Identification of a crystal of prescribed density among crystals that contain tungsten

A density of 7.6 g/cm³, to within 0.3 g/cm³, is sought among 11 crystals that contain tungsten. One candidate at a time is calculated with PBEsol in VASP.

The following table gives the mean atomic mass, already known, for every candidate.

| candidate | structure | mean atomic mass (u) |
|---|---|---|
| Nb3VWC5 | R3m | 57.4 |
| WMo3O8 | P2/m | 50.0 |
| VW4C5 | P-6m2 | 84.6 |
| Li2WGeO6 | P4/m | 36.6 |
| Zr4WSi5 | R-3m | 68.9 |
| ReWTeS9 | P3m1 | 65.5 |
| ZrTi2WO8 | Pmmm | 41.6 |
| W3MoSi8 | Immm | 72.7 |
| Hf2VMn4W | R-3m | 101.4 |
| TaNb3WC5 | R3m | 70.4 |
| Nb2W3 | Fmmm | 147.5 |

Earlier results for crystals that contain tungsten show that a higher mean atomic mass mostly goes with a higher density. This is used to guide the choice of candidates.

The search is begun with VW4C5, for which 13.9 g/cm³ is obtained.

As the value lies above the target, Li2WGeO6 is selected, having a lower mean atomic mass of 36.6 u. It gives 6.0 g/cm³.

A straight line through the last two results puts the target at a mean atomic mass of about 46.3 u. Of the remaining candidates, WMo3O8 comes nearest (50.0 u) and gives 7.6 g/cm³.

The target is reached with WMo3O8, for which 7.6 g/cm³ is obtained, after three runs in total.